### Identifying a crystal with the required shear modulus from among crystals that contain silver

Which of 11 crystals that contain silver has a shear modulus of 16 GPa, within 1 GPa? Candidates are calculated one by one, using r2SCAN in VASP 6.6.1. For each candidate, the volume per atom from previous calculations is tabulated below.

| candidate | structure | volume per atom (Å³) |
|---|---|---|
| Ag2Te | P2_1/c | 23.05 |
| AgInTe2 | P-4m2 | 34.03 |
| NbAg3S4 | P-43m | 27.61 |
| AlGa2Ag3S6 | P31m | 18.66 |
| AlCd2AgS4 | I-42m | 23.26 |
| AgPb | CsCl type | 23.69 |
| InAg3 | P-6m2 | 18.85 |
| LuAg | CsCl type | 21.97 |
| In2Ag2Te3Se | C2 | 32.48 |
| Ag2Te | Cmce | 23.88 |
| AlGaAg2Te4 | I-4 | 30.67 |

For crystals that contain silver, previous results indicate that the shear modulus is mostly lower where the volume per atom is larger. The choice of the next candidate follows this trend.

First candidate: AlGa2Ag3S6, giving a shear modulus of 26 GPa.

Since the value is too high, the search moves to a larger volume per atom and takes Ag2Te (Cmce) (23.88 Å³), which yields 12 GPa.

The last two results, joined by a straight line, point to a volume per atom of about 22.39 Å³. LuAg, with 21.97 Å³, is the closest remaining candidate and gives 33 GPa.

From the last two results, a linear estimate puts the target at a volume per atom of roughly 23.52 Å³. Among those left, AgPb is nearest with 23.69 Å³. It yielded 6 GPa.

The straight line through the two latest results meets the target at a volume per atom of about 23.05 Å³. Among the remaining crystals Ag2Te (P2_1/c), with 23.05 Å³, is closest, and its result is 16 GPa.

This crystal fits the target, and the search stops here.